Adjustment of biaxial strain in the (001) plane to a target mean nearest-neighbour distance in Al2Pt (I4/mmm)

We determine the biaxial strain in the (001) plane for which the mean nearest-neighbour distance of Al2Pt (I4/mmm) comes to 2.6171 Å, within 0.0020 Å, by a sequence of calculations with PW91 in SIESTA 5.4.2. At settings other than -3, -2, -1 and 0 %, no runs could be done.

At 0 %, the first calculation yields 2.6114 Å. The value from the first run is too low, and that run used the extreme setting. Accordingly, the search continues on the one remaining side with -1 %, which gives 2.6227 Å. No available setting meets the tolerance. The target of 2.6171 Å lies between the results for the neighbouring settings -1 % and 0 %, of which -1 % comes closer, at 2.6227 Å. A straight line through the two results reaches the target near -0.5 %.